### Search for the biaxial strain in the (001) plane that gives Mo2C (Pbcn) a target density

The question is at which biaxial strain in the (001) plane the density of Mo2C (Pbcn) reaches 9.35 g/cm³, within 0.01 g/cm³. Calculations with LDA in the unnamed code answer it. Calculations can be performed at -1, -0.5, 0, +0.5 and +1 % and at no other setting.

At 0 %, the first run gives 9.40 g/cm³.

The current value is too high. It is known that stretching a crystal usually lowers its density. The next setting is chosen on that basis. The run uses +0.5 %. It gives 9.35 g/cm³.

This matches the target of 9.35 g/cm³ closely enough. The search ends.